The goal is to find which of 10 crystals of the CsCl type that contain platinum has a bulk modulus of 204.3 GPa, within 3.0 GPa. The bulk modulus is calculated with PBEsol in VASP, one candidate at a time. Earlier calculations give the mean nearest-neighbour distance for every candidate. We collect them in the following table.

| candidate | mean nearest-neighbour distance (Å) |
|---|---|
| ScPt | 2.8255 |
| PtSn | 2.8804 |
| AuPt | 2.7495 |
| HfPt | 2.8466 |
| ZrPt | 2.8701 |
| CePt | 3.0359 |
| PtSi | 2.6375 |
| InPt | 2.8299 |
| PtBi | 3.0031 |
| AlPt | 2.6502 |

We use a trend to guide the search. For crystals of the CsCl type that contain platinum, earlier results link a larger mean nearest-neighbour distance to a lower bulk modulus in most cases.

1. I started with ScPt. The calculation gives 150.9 GPa.
2. This result is too low. So the next candidate should have a smaller mean nearest-neighbour distance. I chose AlPt, with a mean nearest-neighbour distance of 2.6502 Å. It gives 203.1 GPa.

The result lies within the tolerance. This crystal is the answer, found after two runs.